**Finding a match in band gap among crystals that contain bromine**

Among 10 crystals that contain bromine, I looked for one with a band gap of 1.22 eV, give or take 0.07 eV. Each candidate was calculated separately with GFN1-xTB in tblite.

Earlier calculations give the following volume per atom for the candidates:

| candidate | structure | volume per atom (Å³) |
|---|---|---|
| Ag3BrCl2 | Immm | 22.852 |
| Cu5Br4F | I4/mmm | 19.584 |
| Ag2IBr | Imm2 | 27.053 |
| Cu3I2Br | Imm2 | 27.991 |
| LiAg3Br2Cl2 | P4mm | 22.391 |
| Ag4BrCl3 | P-43m | 28.651 |
| Cu2BrCl | Cm | 22.600 |
| CuBr | wurtzite | 24.532 |
| Ag4BrCl3 | P4/mmm | 19.901 |
| Ag2BrCl | Fd-3m | 23.395 |

The earlier results for crystals that contain bromine point to a trend: a larger volume per atom mostly goes along with a larger band gap. That's what guides the choice here. CuBr comes first, at 2.21 eV. That's too high, so next is a crystal with a smaller volume per atom: Cu5Br4F, at 19.584 Å³. It gives 0.57 eV. Going by a straight line through the last two results, the target sits at roughly 21.545 Å³ in volume per atom. Next is LiAg3Br2Cl2 (22.391 Å³), the closest match left, at 1.52 eV. Too high. Moving to a smaller volume per atom, the next candidate is Ag4BrCl3 (P4/mmm) (19.901 Å³), which gives 0.77 eV. After four runs, I have to report that the search came up empty. The results and the search rule both point to a volume per atom somewhere between 19.901 Å³ and 22.391 Å³, and there's no untried candidate in that interval. LiAg3Br2Cl2's value of 1.52 eV was the nearest we got.